# A crystal with a wanted band gap among crystals of space group Pmm2

Using GPAW 26.7.0 and PBE, the band gap of 8 crystals of space group Pmm2 is calculated candidate by candidate until one reaches 0.9 eV within 0.1 eV. All geometries come from an earlier relaxation with PBEsol. We start from the mean atomic mass, which is known for all candidates:

| candidate | mean atomic mass (u) |
|---|---|
| NbMoN2 | 54 |
| MnCo2Ni4Pt | 75 |
| Al4As3P | 45 |
| Al5BAs6 | 50 |
| GaInAsP | 73 |
| Si5Ge6Pb | 65 |
| HfWO5 | 63 |
| Sc2GaInN4 | 41 |

Among crystals of space group Pmm2, earlier results show that the band gap is mostly smaller where the mean atomic mass is higher. This rule guides the search.

To start, we take HfWO5, which gives 0.3 eV.

Too low, then. Next is Al5BAs6, whose mean atomic mass of 50 u is lower, and it yields 0.9 eV.

Here we have found the crystal in question, and no further run is needed.